### Screening crystals that contain gallium for a wanted band gap

The task is to pick, from 9 crystals that contain gallium, a crystal whose band gap is 2.2 eV, within 0.1 eV. The band gap is computed with HSE06@PBE in GPAW 26.7.0, one candidate after another. The atomic positions and cell shapes were taken from a prior PBE+D3(BJ) relaxation. As a guide, the mean atomic mass of all candidates is listed here.

| candidate | mean atomic mass (u) |
|---|---|
| Al4Ga2Tl6Se9S3 (Cm) | 95.0 |
| GaB3PN3 (P3m1) | 21.9 |
| Ga3SeS2 (C2/m) | 58.7 |
| AlGaCl6 (C2) | 38.7 |
| GaIn3Se4 (P2_1/m) | 91.3 |
| Ga2In2TeS3 (Cm) | 74.1 |
| GaS (P6_3mc) | 50.9 |
| YGaSe3 (P3m1) | 79.1 |
| Ga5In3TeSe7 (Cm) | 85.8 |

Earlier results show that, for crystals that contain gallium, those with a higher mean atomic mass mostly have a smaller band gap. The choice of candidates follows this.

The first candidate is Al4Ga2Tl6Se9S3, with a band gap of 1.1 eV. That falls short, so the next candidate is Ga2In2TeS3, with a lower mean atomic mass of 74.1 u. Its result is 1.3 eV. The value is below the target. A crystal with a lower mean atomic mass is needed, so I took Ga3SeS2 (mean atomic mass of 58.7 u), and it gives 2.0 eV. Fitting a straight line to the last two results suggests a mean atomic mass of about 54.3 u. Among the remaining candidates, GaS (50.9 u) is nearest, and it gives 2.2 eV. This crystal matches the target within tolerance, which ends the search.